Using PBEsol in Quantum ESPRESSO 7.5, the electronic permittivity is calculated for one candidate after another, in order to find which of 9 crystals that contain silicon reaches 15.13 within 0.20. The values of band gap from earlier calculations are collected in the following table.

```
candidate,structure,band gap (eV)
SrSiO3,cubic perovskite,2.98
GeSiC2,P-4m2,1.38
SiSnC2,P-4m2,1.05
SiGe,zinc blende,0.46
Ge2SiN4,spinel,1.65
SiGeS4,I-4,2.26
SiO2,P3_221,5.74
TiSi5N8,F-43m,3.15
Li2TiSiO5,P4/nmm,3.37
```

The choice is guided by earlier results for crystals that contain silicon: where the band gap is larger, the electronic permittivity mostly takes a smaller value.

The first crystal calculated is SiO2, with a result of 2.50. As the value falls short of the target, the next candidate should have a smaller band gap. This is SiGe, at 0.46 eV, which gives 15.07. As this agrees with the target value of 15.13 within the tolerance, this crystal is the one sought.